Screening films with (11-20) faces that contain oxygen for a target electron affinity

This search identifies, among 13 films with (11-20) faces that contain oxygen, a crystal whose electron affinity equals 5.6 eV within 0.1 eV, calculating one candidate at a time (HSE06, VASP 6.6.1). From earlier calculations, the candidates have the following band gaps:

```json
[
  {"candidate": "GaBiTeO6(11-20)", "crystal structure": "P312", "film": "10.4 Å", "band gap (eV)": 3.535},
  {"candidate": "ZnSiO3(11-20)", "crystal structure": "R-3", "film": "9.5 Å", "band gap (eV)": 4.766},
  {"candidate": "In2O3(11-20)", "crystal structure": "R-3c", "film": "11.0 Å", "band gap (eV)": 2.006},
  {"candidate": "SrGeTeO6(11-20)", "crystal structure": "P312", "film": "10.2 Å", "band gap (eV)": 3.658},
  {"candidate": "La2MgHfO6(11-20)", "crystal structure": "R-3", "film": "11.4 Å", "band gap (eV)": 5.171},
  {"candidate": "Mg2ZnCdO4(11-20)", "crystal structure": "P3m1", "film": "8.3 Å", "band gap (eV)": 2.895},
  {"candidate": "GaSiO3(11-20)", "crystal structure": "P-31m", "film": "7.0 Å", "band gap (eV)": 4.681},
  {"candidate": "InBiO3(11-20)", "crystal structure": "R3c", "film": "11.7 Å", "band gap (eV)": 3.686},
  {"candidate": "MgTiO3(11-20)", "crystal structure": "R3c", "film": "5.1 Å", "band gap (eV)": 5.039},
  {"candidate": "CdSnO3(11-20)", "crystal structure": "R3c", "film": "11.1 Å", "band gap (eV)": 2.224},
  {"candidate": "Sr2ScBiO6(11-20)", "crystal structure": "R-3", "film": "11.6 Å", "band gap (eV)": 2.876},
  {"candidate": "SrTa2O6(11-20)", "crystal structure": "P-31m", "film": "10.6 Å", "band gap (eV)": 5.831},
  {"candidate": "CaSnO3(11-20)", "crystal structure": "R-3", "film": "11.0 Å", "band gap (eV)": 3.968}
]
```

Among films with (11-20) faces that contain oxygen, a larger band gap has mostly gone with a smaller electron affinity in earlier results, and this guides the search.

The first candidate, GaSiO3(11-20), gives 3.5 eV. The value is too low. CdSnO3(11-20), with a smaller band gap (2.224 eV), gives 5.3 eV. Too low. A smaller band gap is needed, so In2O3(11-20) (band gap 2.006 eV) is calculated, giving 5.6 eV. This is the crystal sought, found after three runs.